We seek the biaxial strain in the (110) plane at which NaLaTa2O6 (P4/mmm) attains a strain normal to the plane of 1.323 % to within 0.200 %, determining it through PET-OMAD-S calculations in UPET 0.3.1. Only the settings -2, -1, +1 and +2 % are accessible to the calculations, which restricts the comparison to these points.

A calculation at +1 % provides the starting value of −1.069 %.
The result so far was too low, and since a crystal that is stretched in a plane usually gets thinner across it, the next run used −1 %, which gave 1.256 %.
The result is therefore close enough to the target, and the search concluded after two runs.